At which biaxial strain in the (001) plane does the band gap of LaScTa2O8 (Cm) reach 3.26 eV, within 0.01 eV? Calculations with PBEsol in GPAW answer this. Values are available at -1, 0, +1 and +2 %. Other settings have no entries.

The search begins at 0 %, with a result of 3.33 eV.

The result is above the target. A second run at −1 % shows the direction. It gives 3.43 eV.

A linear estimate from the last two runs gives about +0.7 %. We run at the nearest setting, +1 %, and get 3.26 eV.

That is within the tolerance. In total the search took three runs.

All runs from this search are listed below in the order they were made.

```
strain (%)  band gap (eV)
0                    3.33
−1                   3.43
1                    3.26
```